At what biaxial strain in the (001) plane is the density of LiO8 (C2/m) 2.426 g/cm³, to within 0.005 g/cm³? We find out with PBE+D3(BJ) calculations in VASP 6.6.1. Runs are possible only at -1, 0, +1 and +2 %.

At +2 %, the first result is 2.319 g/cm³.

The current result is too low. It is known that stretching a crystal usually lowers its density. This points to +1 %, which gives 2.352 g/cm³.

The linear estimate from the last two runs is about -1.2 %. We run at -1 %, the closest available setting, and get 2.427 g/cm³.

The result is close enough to the target of 2.426 g/cm³. The search stops here.